Task: find the strain along [001] under uniaxial stress at which the density of Bi3Sb (Pm) reaches 9.213 g/cm³, within 0.007 g/cm³. Calculations with PBEsol in VASP 6.6.1 answer this. The available settings are 0, +0.75, +1.5 and +2.25 %, and nothing in between can be run.

A first calculation at 0 % returns 9.255 g/cm³.
The value so far is too high. Since stretching a crystal usually lowers its density, the next setting is +0.75 %. It gives 9.209 g/cm³.
Close enough to 9.213 g/cm³. The search stops after two runs.